I need the shear strain between [100] and [010] at which Al2Ni (P2_1/m) has a mean nearest-neighbour distance of 2.4610 Å, with a tolerance of 0.0007 Å. To find it I ran PBEsol calculations in VASP at several settings. Only the following settings can be run: 0, +1.12, +2.25 and +3.38 %.

The first run, at 0 %, gives 2.4700 Å.
The first run was at the end of the setting range, and its value was too high. With only one direction left, I moved to +1.12 %, which gave 2.4664 Å.
Since the change went the right way but fell short, the next setting is +2.25 %, further along. Result: 2.4629 Å.
A straight line through the last two runs reaches the target at about +2.9 %. The nearest available setting is +3.38 %, which gives 2.4594 Å.
Conclusion: no available setting gives 2.4610 Å within tolerance. The results for +2.25 % and +3.38 %, which sit next to each other, fall on either side of it. +3.38 % comes closest with 2.4594 Å. Interpolating linearly between the two, I expect the target at about +2.9 %.

Below is a summary of each run mentioned so far, kept in the order they were made.

| strain (%) | mean nearest-neighbour distance (Å) |
|---|---|
| 0 | 2.4700 |
| 1.12 | 2.4664 |
| 2.25 | 2.4629 |
| 3.38 | 2.4594 |